The question was which of 14 crystals that contain phosphorus came to an effective electron mass of 0.238 mₑ, within 0.020 mₑ. Candidates were calculated one after the other with LDA in GPAW 26.7.0. The crystal structures had been relaxed with PBEsol before these calculations. Earlier calculations had given the minimum direct gap for every candidate. These values are listed below.

```
candidate   structure  minimum direct gap (eV)
Al2AsP          F-43m                    1.310
GaBSbP           P3m1                    0.929
AlGa2As2P        Imm2                    1.173
Ga4As3P            Pc                    0.646
Rb4HgP2          R-3m                    0.801
P2Se5            Fdd2                    0.430
GaBP2             R3m                    1.230
Al4Sb2AsP       I-42m                    0.594
LiBeP          P4/nmm                    1.689
Al2Ga3InP6      P-4m2                    1.319
CsPTeH2O3          Cm                    2.555
NaLiAsPN4         I-4                    4.284
B2PN            P-4m2                    0.383
Al6AsP5          P3m1                    2.190
```

The next candidate was chosen using earlier results for crystals that contain phosphorus, in which a larger minimum direct gap mostly came with a larger effective electron mass.

A first calculation on P2Se5 gave an effective electron mass of 0.511 mₑ.

The last result was above the target. Next was B2PN, chosen for its smaller minimum direct gap of 0.383 eV, and it gave 0.251 mₑ.

Its result lay within the tolerance, so this was the crystal looked for. The search ended after two runs.